## Finding a given effective hole mass among crystals that contain sulfur

Calculations with LDA in CP2K 2026.2 are used, one candidate at a time, to find which of 14 crystals that contain sulfur reaches an effective hole mass of 0.395 mₑ, allowing 0.030 mₑ. Atomic positions and cells were taken from a prior relaxation with PBE+D3(BJ).

Earlier calculations have already provided the minimum direct gap of every candidate, summarised in the table that follows.

| candidate | structure | minimum direct gap (eV) |
|---|---|---|
| SiSn3S8 | C2/m | 1.07 |
| GaInSeS | R3m | 0.50 |
| SbSI | Pnma | 1.51 |
| Ga2In2TeS3 | Cm | 0.49 |
| ZnGa2S4 | R-3m | 0.82 |
| Mo2Se3S | P-6m2 | 0.90 |
| ScHS2 | Cmc2_1 | 1.49 |
| In2SeS | P-3m1 | 0.31 |
| Al8Se5S3 | P3m1 | 2.07 |
| Al4TeSe2S | P3m1 | 1.07 |
| Ga3In5Se6S2 | P3m1 | 0.30 |
| InS | C2/m | 1.27 |
| In2SeS | P6_3mc | 0.32 |
| GaInS2 | P-3m1 | 0.67 |

Among crystals that contain sulfur, a larger minimum direct gap has generally gone together with a larger effective hole mass in earlier results, which helps to decide which candidate to try.

1. The first candidate is ZnGa2S4, with a calculated effective hole mass of 0.804 mₑ.
2. That is too high, so a crystal with a smaller minimum direct gap is chosen next: Ga3In5Se6S2, whose minimum direct gap is 0.30 eV. It gives 0.120 mₑ.
3. Following a straight line through the last two results, the target should lie at a minimum direct gap of about 0.51 eV. The nearest candidate still available is GaInSeS, with 0.50 eV, and it gives 0.169 mₑ.
4. To bring the result up, a crystal with a larger minimum direct gap is needed, and GaInS2, with a minimum direct gap of 0.67 eV, gives 0.253 mₑ.

The search ends here without a match. Taken together, the results so far and the rule that guided the search place the minimum direct gap of the wanted crystal between 0.67 eV and 0.82 eV, yet none of the untried candidates falls in that range. The closest value found was that of GaInS2, at 0.253 mₑ.